The aim is to find the pressure at which the minimum direct gap of Li2Se (antifluorite) reaches 3.712 eV, within 0.040 eV. Calculations with PBEsol in GPAW are used. Calculations are available only at 0, 2, 4, 6 and 8 GPa.

Starting at 0 GPa, the result is 3.297 eV. With the value of the first run too low at the extreme setting, the search can proceed in one direction only. It continues with 2 GPa, giving 3.513 eV. The last two runs, joined by a straight line, point to about 3.8 GPa. The nearest setting, 4 GPa, gives 3.704 eV. The result meets the target of 3.712 eV within tolerance, so the search stops here, after three runs.